For Sn2SeS3 (P3m1), the band gap depends on the biaxial strain in the (0001) plane. This search finds the biaxial strain in the (0001) plane that gives a band gap of 0.60 eV, within 0.01 eV. The calculations are done with rev-vdW-DF2 in VASP. Calculations are restricted to the settings -0.75, 0, +0.75 and +1.5 %.

The first run is at 0 %. It gives 0.47 eV. The first value falls short of the target. To find the direction, a second run is made at +0.75 %. Its result is 0.53 eV. The linear estimate through the two latest points is +1.62 %. Rounded to an available setting, this is +1.5 %. The calculation there gives 0.59 eV. The result is close enough to the target. The search finishes after three runs.